## Finding the biaxial strain in the (001) plane that gives TaNb2B2 (P4/mbm) the wanted density

At which biaxial strain in the (001) plane does the density of TaNb2B2 (P4/mbm) reach 9.90 g/cm³, within 0.03 g/cm³? To answer this, we ran PBE calculations in VASP 6.6.1. Keep in mind that results exist only at 0, +1.5, +3 and +4.5 %.

A first calculation at 0 % comes out at 10.12 g/cm³. The value so far is too high. Since stretching a crystal usually lowers its density, the next setting to try is +1.5 %, which gives 9.91 g/cm³. This lands within the tolerance around the target of 9.90 g/cm³, so no further runs are needed.